This search looks for the thickness of a film with (101) faces that brings the density of states near the Fermi level of WSi2 (I4/mmm) to 0.66 states/eV per atom, to within 0.01 states/eV per atom, using PBE calculations in GPAW. The workflow accepts 6, 9, 12 and 14.9 Å as settings and no others.

The initial run is made at 14.9 Å and gives 0.38 states/eV per atom. With the first run at an end of the range and its value too low, only one direction is left to explore. The workflow continues with 9 Å: 0.45 states/eV per atom. The last step was in the right direction but short of the target. The run at 6 Å yields 0.66 states/eV per atom. This value is close enough to the target, and the search stops here.

All runs from the steps above are collected in the following table in chronological order.

| thickness (Å) | DOS within 0.2 eV of the Fermi level (states/eV per atom) |
|---|---|
| 14.9 | 0.38 |
| 9 | 0.45 |
| 6 | 0.66 |